Progress report: searching films with (010) faces for a given minimum direct gap

This search covers 12 films with (010) faces. The target is a minimum direct gap of 2.557 eV, with a tolerance of 0.100 eV, and I calculate the candidates singly with PBEsol in Quantum ESPRESSO. For each candidate, the mean nearest-neighbour distance from earlier calculations is listed below.

```
candidate,crystal structure,film,mean nearest-neighbour distance (Å)
ScInN2(010),Pmmn,4.6 Å,2.20
YVPb2O6(010),Amm2,6.2 Å,1.94
In2CuAuO4(010),C2/m,8.3 Å,1.97
Ge2Sb2Te5(010),Cm,12.0 Å,2.79
Sc4InN5(010),Immm,6.8 Å,2.20
BaHfAg2O4(010),C2/m,5.1 Å,2.06
Al2BAs3(010),–,"11 Å, As at the surface",2.22
ScAlInN3(010),Imm2,6.7 Å,2.13
Al2BAs2P(010),–,"11 Å, P at the surface",2.17
SnSiO4(010),P2_1/c,6.8 Å,1.78
Sc2HfGeO7(010),Cm,8.8 Å,1.88
ZrTiO4(010),P2/c,11.0 Å,1.91
```

Among films with (010) faces, earlier results show that a larger mean nearest-neighbour distance mostly goes with a smaller minimum direct gap. I let this guide which candidate to try.

1. Starting with Ge2Sb2Te5(010), I get 0.368 eV for the minimum direct gap.
2. The value is below the target. I therefore chose ScInN2(010), with its smaller mean nearest-neighbour distance of 2.20 Å, and got 1.814 eV.
3. A straight line through the last two results puts the target at a mean nearest-neighbour distance of about 1.90 Å. Of the remaining candidates, ZrTiO4(010) comes nearest (1.91 Å), and it gives 2.776 eV.
4. From a linear estimate over the last two runs, the mean nearest-neighbour distance should be about 1.98 Å. The closest remaining candidate is In2CuAuO4(010) at 1.97 Å, which gives 0.171 eV.
5. The value is too low. So the next pick is YVPb2O6(010), whose mean nearest-neighbour distance is smaller, at 1.94 Å. It gives 2.521 eV.

With this result, I have found the crystal I was looking for, after five runs.